Using tblite 0.8.0 with GFN1-xTB, I looked for the pressure at which the density of Si3Sn (P3m1) came to 3.616 g/cm³, allowing a deviation of 0.010 g/cm³. I was limited to runs at 0, 1.5, 3 and 6 GPa, so no intermediate settings were tried.

Starting at 0 GPa, I got 3.476 g/cm³. With the result too low, I used the fact that pressure raises the density to pick the side of the next step. 1.5 GPa gave 3.548 g/cm³. Drawing a straight line through the last two results put the target at roughly 2.9 GPa, so I ran the closest available setting, 3 GPa. It gave 3.614 g/cm³. That matched the target of 3.616 g/cm³ within the tolerance, so I stopped.